## Screening crystals that contain magnesium by minimum direct gap

Among 9 crystals that contain magnesium, the aim is one with a minimum direct gap of 1.738 eV, within 0.050 eV. Candidates are calculated one after another with vdW-DF in SIESTA. The crystal structures had been relaxed with PBE before these calculations. Below is the mean atomic mass of each candidate, which is already known.

\begin{tabular}{lrr}
\hline
candidate & structure & mean atomic mass (u) \\
\hline
MgGeO3 & C2/c & 28.99 \\
MgCdTe2 & Pmn2\_1 & 97.98 \\
Y4MgZnSe8 & F-43m & 76.93 \\
MgCdGe2O6 & R3 & 37.80 \\
MgZn2O3 & Imm2 & 33.84 \\
MgZn5O6 & P3m1 & 37.27 \\
Mg3Al2N4 & C2/c & 20.32 \\
MgCdSn2O6 & R3 & 47.01 \\
MgZnTe2 & Pmn2\_1 & 86.22 \\
\hline
\end{tabular}

For crystals that contain magnesium, earlier results show a smaller minimum direct gap mostly in those with a higher mean atomic mass. The search follows this. I started with Y4MgZnSe8. Its minimum direct gap comes out as 0.859 eV. The value is too low, so a lower mean atomic mass is needed. MgCdGe2O6, at 37.80 u, gives 2.440 eV. The last two results give a linear estimate of about 55.17 u for the mean atomic mass. Among the remaining candidates, MgCdSn2O6 is nearest at 47.01 u. It gives 1.768 eV. This is the crystal in question. The search is finished after three runs.